This search looked among 9 sheets that contain selenium for one with an electron affinity of 4.268 eV, within 0.060 eV. Candidates were calculated one after another using LDA in PySCF. Relaxed structures were taken from prior PBEsol calculations.

For each candidate, the band gap from earlier calculations is given here.

```
candidate   band gap (eV)
BiSb3Se6            0.532
Ge8Te4Se3S          0.542
Sn2SeS              0.957
SrBiSe2F            0.643
Sn4TeSe3            0.582
Ge2TeSe             0.507
GeSnBi4Se8          0.432
PbSe                1.069
ZrHfSe4             0.332
```

For sheets that contain selenium, earlier results indicated that the electron affinity is mostly smaller where the band gap is larger. This was used to pick candidates.

1. First, Sn4TeSe3 was calculated, giving 3.777 eV.
2. Being too low, this pointed to a crystal with a smaller band gap. The choice was ZrHfSe4, with 0.332 eV, and it gave 5.376 eV.
3. A straight line through the last two results put the target at a band gap of about 0.505 eV. Of the crystals left, Ge2TeSe came nearest (0.507 eV), and it gave 3.801 eV.
4. A linear estimate from the last two results placed the target near a band gap of 0.455 eV. The closest remaining candidate was GeSnBi4Se8, at 0.432 eV, which gave 5.064 eV.

No crystal was found. Over four runs, the computed values, together with the search rule, narrowed the expected band gap to the range from 0.432 eV to 0.507 eV. No untried candidate lay in this range. The closest computed value was 3.801 eV, for Ge2TeSe.